## Screening sheets that contain sulfur by electron affinity

Among 11 sheets that contain sulfur, we looked for one with an electron affinity of 4.1 eV, allowing 0.1 eV, and evaluated the candidates one by one with rev-vdW-DF2 in Quantum ESPRESSO. Earlier calculations provide the band gap for the candidates, as summarised in the table.

```
candidate	form	band gap (eV)
Sb2S3	3 layers	0.4
PdPt3S8	2 layers	0.7
SrBiS2F	single layer	0.8
PtS2	4 layers	0.5
Hf3TiS8	2 layers	0.7
Ge2Sb2S5	parallel, S over Sb	0.6
WS3	3 layers	1.0
PdS2	4 layers	0.3
SnPS3	2 layers	1.6
GaS	2 layers	2.0
WMoS4	2 layers	1.2
```

Earlier results for sheets that contain sulfur show that those with a larger band gap mostly have a smaller electron affinity, which guides the choice among these candidates. For SrBiS2F, the first candidate, the electron affinity is 4.6 eV. Since the result is too high, we chose WMoS4, whose band gap is larger at 1.2 eV, and obtained 4.4 eV. This is too high, so we turned to a crystal with a larger band gap: SnPS3, whose band gap is 1.6 eV, gives 4.3 eV. The value is above the target, and the next candidate therefore has a larger band gap. For GaS, with 2.0 eV, the result is 4.1 eV. This lies within the tolerance around the target of 4.1 eV, so this crystal is the one sought, found after four runs.